## Results of the density of states near the Fermi level search over crystals that contain tungsten

The question was which of 15 crystals that contain tungsten has a density of states near the Fermi level of 0.36 states/eV per atom, within 0.01 states/eV per atom. I calculated the density of states near the Fermi level one candidate at a time with r2SCAN+D3(BJ)-ATM in the unnamed plane-wave code. For each candidate, the mean nearest-neighbour distance is known from previous calculations:

| candidate | mean nearest-neighbour distance (Å) |
|---|---|
| MgPt2W (P4/mmm) | 2.7656 |
| TiWSi2Ge2 (F222) | 2.5382 |
| WSiC2 (P3m1) | 1.9333 |
| TaW2CN2 (Cm) | 2.1808 |
| NbWO4 (P-6m2) | 2.0496 |
| NbW2CN2 (Cm) | 2.1709 |
| TaWMo2P4 (Pmm2) | 2.4561 |
| TaWMo2N4 (Pmm2) | 2.1654 |
| HfWCN (P3m1) | 2.2088 |
| TaWMo2As4 (Pmm2) | 2.5508 |
| CuIrW2 (Pmm2) | 2.6876 |
| TaWS4 (Cm) | 2.4211 |
| TaWTeS3 (P3m1) | 2.4922 |
| NbWS4 (P-6m2) | 2.4385 |
| NbWSeS3 (P3m1) | 2.4600 |

Among crystals that contain tungsten, a larger mean nearest-neighbour distance has mostly gone with a higher density of states near the Fermi level in earlier results. That steered which candidate I picked next. The first candidate was NbWSeS3, and its density of states near the Fermi level came out as 0.45 states/eV per atom. Too high, so I picked HfWCN, whose mean nearest-neighbour distance of 2.2088 Å is smaller. Its result was 0.37 states/eV per atom. That puts it within the tolerance, so I stopped the search with this crystal.